For CdCu5O6 (P3m1), the strain along [1-100] under uniaxial stress giving a volume per atom of 12.49 Å³, within 0.01 Å³, is located through PBE calculations in VASP. The available settings are limited to 0, +1.5, +3 and +4.5 %. No other values can be run.

Starting at 0 % gives 12.45 Å³.
Stretching a crystal usually gives it more volume. As the value is too low, +3 % is the next setting to try. It gives 12.52 Å³.
The last two runs, joined by a straight line, meet the target at roughly +1.7 %. The next run is at +1.5 %: 12.49 Å³.
This is close enough to 12.49 Å³. The search is complete.

The table gives every run from the preceding steps, ordered as they were performed.

| strain (%) | volume per atom (Å³) |
|---|---|
| 0 | 12.45 |
| 3 | 12.52 |
| 1.5 | 12.49 |